This search covers 10 crystals that contain antimony. The goal is a minimum direct gap of 0.5 eV within 0.1 eV, and candidates are calculated one after another using vdW-DF-cx in SIESTA 5.4.2.

The table below lists the mean nearest-neighbour distance of each candidate, taken from earlier calculations.

| candidate | structure | mean nearest-neighbour distance (Å) |
|---|---|---|
| Cs2AgSbCl6 | Fm-3m | 2.887 |
| LiNbAlSbO6 | Pm | 1.928 |
| GeSb2Te3Se | R3m | 2.957 |
| InAlSb2 | R3m | 2.726 |
| ScPdSb | half-Heusler | 2.741 |
| Li5SbO5 | C2/m | 2.018 |
| Li2TaSbO6 | R3 | 1.979 |
| Pb4Sb2Te2S5 | R-3m | 2.973 |
| GeSnSb4Te8 | C2/m | 3.038 |
| AlGa2SbAs2 | Cm | 2.513 |

In earlier results for crystals that contain antimony, candidates with a larger mean nearest-neighbour distance mostly showed a smaller minimum direct gap. That trend guides the selection here. The first candidate is Cs2AgSbCl6, and its minimum direct gap comes out at 2.3 eV. That is above the target, so the next candidate should have a larger mean nearest-neighbour distance: GeSnSb4Te8, whose mean nearest-neighbour distance is 3.038 Å. It gives 0.1 eV. A straight line through the last two results suggests a mean nearest-neighbour distance near 3.011 Å. Pb4Sb2Te2S5, at 2.973 Å, is the nearest remaining candidate and yields 0.3 eV. Since the value is too low, the next choice is GeSb2Te3Se, whose mean nearest-neighbour distance of 2.957 Å is smaller. It yields 0.4 eV. This crystal falls within the tolerance of the target, so the search ends with it.